The question for Sb2Te3 (R-3m) is which pressure gives a density of 7.1 g/cm³ within 0.1 g/cm³. Runs with r2SCAN+rVV10 in VASP settle it. The available runs cover 0, 1.5, 3 and 6 GPa and no other settings.

Starting from 1.5 GPa, the calculation returns 6.6 g/cm³. So far the result is too low. It is known that pressure raises the density. This points to 3 GPa as the next setting, which yields 6.8 g/cm³.

A straight line through the last two runs reaches the target at about 5.2 GPa. The nearest available setting is 6 GPa, which gives 7.1 g/cm³. With this, the target is met and the search is complete.